This section searches 9 crystals that contain titanium for a maximum atomic spin moment of 0.488 μB, with a tolerance of 0.100 μB. We compute the maximum atomic spin moment of one candidate after another with revTPSS in VASP 6.6.1. All structures enter these calculations after a prior relaxation with PBE. The starting point is the density of states near the Fermi level of each candidate, which earlier calculations supply as follows.

```
candidate   structure  DOS within 0.2 eV of the Fermi level (states/eV per atom)
TiVO4            Imm2                                                        0.3
TiNbAl2Co4     P4/mmm                                                        0.4
TiCo4W          F-43m                                                        1.5
TiVO4            Cmmm                                                        0.5
TiVO4           I-4m2                                                        0.5
TiFeO3            R-3                                                        0.3
TiCrN2         P4/mmm                                                        0.3
TiFeO3           Cmcm                                                        0.3
Ba2TiRuO6        C2/m                                                        0.2
```

The choice of the next candidate follows a trend seen in earlier results for crystals that contain titanium: a higher density of states near the Fermi level mostly comes with a smaller maximum atomic spin moment.

1. We begin with TiFeO3 (R-3), which gives 3.602 μB.
2. We are above the target and move to TiCo4W, whose density of states near the Fermi level of 1.5 states/eV per atom is higher. This gives 0.505 μB.

Here the result agrees with the target of 0.488 μB, which identifies this crystal as the one sought.